This search looked for the biaxial strain in the (001) plane that gave ZnNi (P4/mmm) a Fermi velocity of 7.031 ×10⁵ m/s, within 0.020 ×10⁵ m/s. The Fermi velocity was calculated with PBEsol, using ABINIT. All crystals had first been relaxed with PBE, and these structures were then used for the calculations. Because runs were possible at -2.4, -1.6, -0.8 and 0 % only, the search was restricted to this set of settings.

The first run, at 0 %, gave 7.230 ×10⁵ m/s. Since the first run had been at the end of the available settings and its value was too high, the remaining candidates all lay on one side. Running -1.6 % next gave 7.038 ×10⁵ m/s. The result was within the tolerance, and the search ended here after two runs.